### Adjusting the biaxial strain in the (001) plane to obtain a given maximum zone-centre phonon frequency without LO shift in InN (zinc blende)

To find the biaxial strain in the (001) plane for which the maximum zone-centre phonon frequency without LO shift of InN (zinc blende) is 492.6 cm⁻¹ (within 2.0 cm⁻¹), I ran a series of PBEsol calculations in GPAW. Only -3, -2, -1 and 0 % can be used as settings.

Starting at 0 %, I obtain 456.2 cm⁻¹. The value from the first run, taken at an end of the range, was too low. The settings left to try all lie on the same side of it. Of these, -2 % is next, with a result of 481.2 cm⁻¹.

Drawing a straight line through the two most recent results puts the target at roughly -2.9 %. The nearest setting I can use is -3 %. It gives 493.8 cm⁻¹. The value is within the tolerance, so the search was complete after three runs.